### Finding the strain along [001] under uniaxial stress at which Sr4Te3S (Pm-3m) reaches a set density

Using r2SCAN in VASP, runs at several settings of strain along [001] under uniaxial stress are made until the density of Sr4Te3S (Pm-3m) lies within 0.01 g/cm³ of 4.51 g/cm³. Results can be obtained for -1, 0, +1 and +2 %, and for no other settings.

To begin, 0 % is tried, giving 4.48 g/cm³. The value so far is too low. Since stretching a crystal usually lowers its density, the next setting is -1 %, which gives 4.51 g/cm³. That result is close enough to the target of 4.51 g/cm³, and the search stops after two runs.